# Setting the mean nearest-neighbour distance of TiNbSiGe (Pmmm) by means of strain along [001] under uniaxial stress

The target is a mean nearest-neighbour distance of 2.5919 Å for TiNbSiGe (Pmmm), with a tolerance of 0.0010 Å. The setting varied is the strain along [001] under uniaxial stress. Each run uses PBEsol in Quantum ESPRESSO 7.5. Calculations are available only at 0, +1, +2 and +3 %.

The search starts at +3 %. The result is 2.5992 Å. A result that is too high calls for a change of setting. The change is chosen because stretching a crystal usually moves its atoms apart. +2 % is taken next. It yields 2.5921 Å. The result matches the target of 2.5919 Å within the tolerance. No further run is needed.